Target: a density of 2.206 g/cm³ for C (R-3m), within 0.010 g/cm³. The biaxial strain in the (0001) plane is varied, and each run is calculated with LDA in CP2K. Results can be obtained for -2, -1, 0, +1 and +2 %, but not for intermediate or other settings.

We start at +2 % and obtain 2.178 g/cm³. The result so far is too low. The search continues on the side indicated by the fact that stretching a crystal usually lowers its density, with +1 % giving 2.228 g/cm³. Settings +1 % and +2 % are neighbours, and their results lie on either side of the target, 2.206 g/cm³. Neither is within tolerance, so no setting qualifies. The closest result is 2.228 g/cm³, for +1 %, and a straight line between the two reaches the target at about +1.4 %.